The question is at which biaxial strain in the (0001) plane the density of Si3Ge3N8 (R3) reaches 4.766 g/cm³, within 0.020 g/cm³. It is answered by MACE-MPA-0+D3(BJ) calculations in MACE. Runs may be carried out at -4.5, -3, -1.5 and 0 %, and at no other settings.

First, 0 % is tried. This gives 4.664 g/cm³. It is known that stretching a crystal usually lowers its density. With the current value too low, the search was therefore moved to -1.5 %, which gave 4.767 g/cm³. With this, the target of 4.766 g/cm³ is met within the tolerance, and the search is ended.